Using MACE-MPA-0+D3(BJ) in MACE, I compute the maximum zone-centre phonon frequency without LO shift of one candidate after another among 10 crystals that contain phosphorus until one is at 375.20 cm⁻¹ to within 10.00 cm⁻¹.

Earlier calculations give the following mean nearest-neighbour distances for the candidates:

<table>
<tr><th>candidate</th><th>mean nearest-neighbour distance (Å)</th></tr>
<tr><td>B2SbP (R3m)</td><td>2.0348</td></tr>
<tr><td>GaInAsP (Pmm2)</td><td>2.4576</td></tr>
<tr><td>GaIn3P4 (P-43m)</td><td>2.4595</td></tr>
<tr><td>GePbP2 (R3m)</td><td>2.4172</td></tr>
<tr><td>B3AsP2 (I-4m2)</td><td>1.9721</td></tr>
<tr><td>GePTe3 (R-3)</td><td>2.6136</td></tr>
<tr><td>Al3As2P (Imm2)</td><td>2.3893</td></tr>
<tr><td>GaB3PN3 (Cm)</td><td>1.5468</td></tr>
<tr><td>Al2SbP (P-4m2)</td><td>2.4495</td></tr>
<tr><td>In8As5P3 (P2)</td><td>2.5909</td></tr>
</table>

Previous results for crystals that contain phosphorus link a larger mean nearest-neighbour distance with a lower maximum zone-centre phonon frequency without LO shift in most cases, and I choose the next candidate with that in mind.

Starting with GePbP2, I get a maximum zone-centre phonon frequency without LO shift of 386.02 cm⁻¹. To bring the value down I chose Al2SbP, whose mean nearest-neighbour distance of 2.4495 Å is larger. Its result is 380.23 cm⁻¹. This is within tolerance, so the search ends here after two runs.